SrMg2As2 (P-3m1): search over strain along [0001] under uniaxial stress for a target isotopically pure lattice thermal conductivity at 300 K

Goal: an isotopically pure lattice thermal conductivity at 300 K of 5.6 W/(m K) (within 0.1 W/(m K)) for SrMg2As2 (P-3m1), to be reached by adjusting the strain along [0001] under uniaxial stress. All runs used PET-OMAD-S in UPET 0.3.1. We could run the calculations at 0, +1.5, +3 and +4.5 %, and at no other settings.

Run 1 was made at +4.5 % and gave 4.9 W/(m K).

The result of the first run, made at an end of the range of settings, was too low. That left only the settings on one side. +3 % was tried next and gave 5.5 W/(m K).

That met the target within the tolerance. The search was closed after two runs.